Our aim is to tune the biaxial strain in the (001) plane until the band gap of ZrO2 (P4_2/nmc) equals 3.774 eV within 0.030 eV, with every step computed using PBE in VASP 6.6.1. In answering it, we can draw only on calculations at 0, +1.2, +2.4 and +3.6 %, the settings at which runs are possible.

At 0 %, the initial run gives a value of 4.017 eV.

The first run already used a setting at one end of the available range, and its value came out too high. Only settings on one side of it are therefore left to try, so the search moves on to +1.2 %, which gives 3.786 eV. This lies within the tolerance of the target, so the search ends here.